## A wanted band gap for Si3Sn (R3m): finding the right thickness of a hydrogen-capped film with (11-20) faces

A value of the thickness of a hydrogen-capped film with (11-20) faces is looked for at which the band gap of Si3Sn (R3m) lies within 0.030 eV of 1.035 eV. The calculations are done in the unnamed code with PBE. Calculations can be run only at the following settings: 6.1, 8.1, 10.2 and 12.2 Å.

A value of 0.901 eV is found in the first run, which is made at 12.2 Å. The first run was made at an end of the range, and the value obtained was too low. Only the settings on one side therefore remain, so 8.1 Å is tried next. It gives 1.177 eV. The target lies between the results at 8.1 Å and 12.2 Å, so the next run is made at 10.2 Å, between the two. It gives 1.019 eV. The difference from the target, 1.035 eV, is now within the tolerance, so the search can be ended.